The task: among 9 crystals that contain oxygen, find one with a shear modulus of 41 GPa, within 2 GPa. Each candidate is calculated in turn with MACE-MPA-0+D3(BJ) in MACE.

Earlier calculations give the volume per atom of each candidate. The table lists them.

```
candidate    structure  volume per atom (Å³)
PbGeO3            Cmcm                 12.54
LaNb2AlO8           C2                 13.15
Sr2Ta2O7         Fd-3m                 13.93
TiZn2GeO6           R3                 10.30
AlGaCu2O4         R-3m                 10.59
LaIn2AsO6        P-3m1                 14.72
LuScAl2O6           R3                  9.92
Al2GeO5           Pnma                 11.16
Ti2SiGeN4O2         P1                 14.69
```

The choice is guided by earlier results. In crystals that contain oxygen, a larger volume per atom mostly comes with a lower shear modulus.

The first candidate is LuScAl2O6. Its shear modulus comes out at 97 GPa.

That is too high. So a crystal with a larger volume per atom comes next: LaIn2AsO6, whose volume per atom is 14.72 Å³. It gives 41 GPa.

This is within the tolerance. It is the crystal we were looking for.